We seek the biaxial strain in the (0001) plane at which Ti2Ta2VC5 (R-3m) has a volume per atom of 10.418 Å³, to within 0.020 Å³. The answer comes from r2SCAN calculations run in the unnamed code. The accessible settings are limited to -1.5, -0.75, 0, +0.75 and +1.5 %.

The first setting tried is 0 %. It gives 10.302 Å³. The value so far is too low. It is known that stretching a crystal usually gives it more volume. The next run therefore uses +0.75 %, which gives 10.411 Å³. With this value the target is reached within the tolerance. The search is complete.